# Target volume per atom of SnS2 (P6_3mc): scan in biaxial strain in the (0001) plane

Target: volume per atom of SnS2 (P6_3mc) equal to 22.26 Å³ (tolerance 0.02 Å³). Varied: biaxial strain in the (0001) plane. Method: CHGNet 0.3.0+D3(BJ), the chgnet package. No runs are provided outside the set -1.6, -0.8, 0, +0.8 and +1.6 %.

The search starts at 0 %, which gives 22.49 Å³. Value so far: too high. Physically, stretching a crystal usually gives it more volume. The search therefore moves to -0.8 %, with the result 22.34 Å³.

The last two runs, joined by a straight line, give an estimate of -1.23 %. At -1.6 %, the nearest setting available, the result is 22.26 Å³. This is within the tolerance, and the search ends.